### The strain along [0001] under uniaxial stress needed for a given minimum direct gap of ZnBeS2 (P3m1)

To find the strain along [0001] under uniaxial stress at which ZnBeS2 (P3m1) has a minimum direct gap of 2.936 eV within 0.020 eV, runs at several settings are calculated with PBEsol in Quantum ESPRESSO. Calculations are available only at -2, -1, 0, +1 and +2 %.

Starting at -1 %, the result is 3.236 eV.

That is too high. To find out which way the value moves, a second run is made at -2 %, and it gives 3.301 eV.

That moved away from the target. The next run therefore goes to the other side, at 0 %, and gives 3.150 eV.

A straight line through the last two runs reaches the target at about +2.8 %. The nearest available setting is +2 %, which gives 2.931 eV.

The target is reached within the tolerance, and the search finishes here.